This section searches 9 crystals of space group R3 for one with a minimum direct gap of 4.0 eV to within 0.1 eV, calculating the minimum direct gap of each candidate in turn with PBE in CP2K.

Earlier calculations give the following values of the formation energy for the candidates.

| candidate | formation energy (eV/atom) |
|---|---|
| ScAlGaInSe6 | −0.8283 |
| K6NbPSe8 | −0.9974 |
| ScAlGaInS6 | −1.0215 |
| MgHfZnSiO6 | −2.6295 |
| Li2ZrWO6 | −2.6069 |
| HfTiAlCuO6 | −2.6522 |
| ScAlGaInO6 | −2.4048 |
| HfTiGaCuO6 | −2.3634 |
| LaLuYScO6 | −3.4253 |

Among crystals of space group R3, a higher formation energy mostly goes with a smaller minimum direct gap, according to earlier results. The choice of the next candidate follows this trend.

Starting with ScAlGaInSe6 gives 0.8 eV.

Too low. Moving to a lower formation energy, LaLuYScO6 (−3.4253 eV/atom) is calculated next and gives 4.0 eV.

With a deviation from 4.0 eV inside the tolerance, this crystal is the one sought.